The question addressed here is what biaxial strain in the (001) plane gives AgAu2 (Cmcm) a volume per atom of 17.821 Å³, within 0.009 Å³. It is answered by a sequence of PBE calculations in VASP. Calculations are available only at the following settings: -1, -0.5, 0, +0.5 and +1 %.

The initial setting is +1 %, and the corresponding result is 17.954 Å³. So far the result is too high. It is known that stretching a crystal usually gives it more volume. The search therefore moves to +0.5 %, which yields 17.920 Å³. The straight line defined by the last two runs meets the target at approximately -0.96 %. The next run is therefore made at -1 %, the nearest available setting, giving 17.769 Å³. A linear estimate based on the last two results places the target near -0.48 %. The closest setting that can be used is -0.5 %, and it yields 17.824 Å³. This is close enough to the target of 17.821 Å³ to satisfy the tolerance. The search therefore ends, having required four runs.